We want to know at which biaxial strain in the (001) plane the band gap of Rb2Se (antifluorite) reaches 1.838 eV, within 0.003 eV. We answer this with PBE calculations in FLEUR. The structures were not relaxed with the method used for these calculations. They come from an earlier relaxation with r2SCAN. Runs are available at -1.2, 0, +1.2 and +2.4 % and at no other settings.

A first calculation at 0 % returns 1.833 eV. The value lies below the target. One point does not show the direction of change, so we try +1.2 % next and get 1.792 eV. Because the last step moved the result away from the target, we go the other way, to -1.2 %. The result is 1.846 eV. The search ends without a match. The target of 1.838 eV falls between the results of -1.2 % and 0 %, which are adjacent among the available settings, yet neither comes within the tolerance. Of the two, 0 % is closer, at 1.833 eV, and linear interpolation puts the target near -0.5 %.